Search for a target effective electron mass among crystals of space group P3m1

Calculations with PBEsol in CP2K are used to find which of 10 crystals of space group P3m1 has an effective electron mass of 0.122 mₑ to within 0.030 mₑ, treating one candidate at a time.

The band gap of each candidate is known from earlier calculations and is listed below.

| candidate | band gap (eV) |
|---|---|
| Zn3HgS4 | 0.73 |
| LaScO3 | 3.51 |
| Si3PbC4 | 0.46 |
| YScGaN3 | 0.73 |
| LaAlInN3 | 0.45 |
| CdPbTe2 | 0.47 |
| YAlN2 | 1.75 |
| SrZn2AsP | 0.40 |
| BaSr2Ti2SnO9 | 2.46 |
| HfSi5C6 | 1.03 |

Among crystals of space group P3m1, earlier results indicate that a larger band gap mostly goes with a larger effective electron mass. The search uses this as a guide.

1. The first calculation concerns YAlN2. Its effective electron mass comes out at 0.248 mₑ.
2. Because the result lies above the target, the choice falls on a crystal with a smaller band gap, namely HfSi5C6 (1.03 eV). The calculated value is 0.914 mₑ.
3. Contrary to the rule of thumb, the calculation for HfSi5C6 moved the result away from the target. The band gap is thus not all that matters, and further candidates are examined. As the value is too high, a candidate with a smaller band gap is selected, namely SrZn2AsP, with 0.40 eV. Its result is 0.126 mₑ.

The result matches the target of 0.122 mₑ within the tolerance, so this crystal is the one sought, found after three runs.